Target: a volume per atom of 12.3 Å³ for Cd2HgO3 (R-3m), within 0.2 Å³. Variable: share of Cd replaced by Zn. Method: r2SCAN in the unnamed code. Only the following settings are available: 0, 25, 50, 75 and 100 %.

A first calculation at 100 % yields 12.0 Å³. The first run used a setting at one end of the range. Its result was too low. Only settings on one side remain. The next run uses 50 % and gives 13.2 Å³.

The results at 50 % and 100 % bracket the target. So 75 % is next. Result: 12.8 Å³. The search ends without a match. The target 12.3 Å³ falls between the results for 75 % and 100 %, two neighbouring settings. Neither lies within the tolerance. 100 % comes closest, at 12.0 Å³. Linear interpolation puts the target near 91 %.